Identifying, among crystals that contain platinum, a crystal of given density of states near the Fermi level

Which of 10 crystals that contain platinum has a density of states near the Fermi level of 0.41 states/eV per atom, within 0.01 states/eV per atom, is determined by calculating the density of states near the Fermi level of one candidate at a time with r2SCAN in VASP. Values of mean nearest-neighbour distance for the candidates, as obtained in earlier calculations, are collected below.

```
candidate,mean nearest-neighbour distance (Å)
PtSi (zinc blende),2.3341
MgPt (R-3m),2.7102
Cu2Pt (P2_1/m),2.5680
CoPtO2 (R-3m),1.9241
Ni2PtSi4 (R-3m),2.3393
Mn2Pd5Pt (P4/mmm),2.7616
AgPt (WC type),2.7792
ThPt2Ge2 (I4/mmm),2.6594
PtGeTeS (R3m),2.6458
PtSe (rock salt),2.6245
```

The selection relies on a trend seen in earlier results for crystals that contain platinum: a larger mean nearest-neighbour distance mostly accompanies a higher density of states near the Fermi level.

The search begins with Ni2PtSi4, which gives 0.26 states/eV per atom. Since the value falls short of the target, the search moves to a larger mean nearest-neighbour distance and takes Cu2Pt (2.5680 Å). Its result is 0.40 states/eV per atom. This lies within the tolerance, which identifies this crystal as the one sought.